This section looks for the pressure at which TiAl3CuPt (Amm2) has a density of 7.55 g/cm³. A deviation of 0.01 g/cm³ is allowed. The calculations use PBEsol in VASP 6.6.1. Results can be computed for 0, 1.5, 3 and 6 GPa, but not for any other setting.

The first run, at 0 GPa, gives 7.47 g/cm³. So far the result is too low. Since pressure raises the density, the next setting should be 1.5 GPa. The run with 1.5 GPa gives 7.55 g/cm³. The result matches 7.55 g/cm³ within the tolerance. So the search stops after two runs.